**Finding the thickness of a film with (110) faces that gives ZnAu (CsCl type) a target work function**

I want the thickness of a film with (110) faces at which the work function of ZnAu (CsCl type) reaches 4.840 eV, within 0.008 eV. I calculate it with PBE in VASP 6.6.1. My choice is limited to 6.7, 9, 11.2 and 13.5 Å.

I start at 6.7 Å. It gives 4.638 eV.

Since the first run sat at an extreme setting and gave too low a value, only one direction is left to search. The next run used 9 Å. It gave 4.686 eV.

Closer, not there yet. I continue to 13.5 Å and get 4.855 eV.

The results at 9 Å and 13.5 Å bracket the target. At 11.2 Å, between them, I get 4.835 eV.

That is within the tolerance, so I stop here.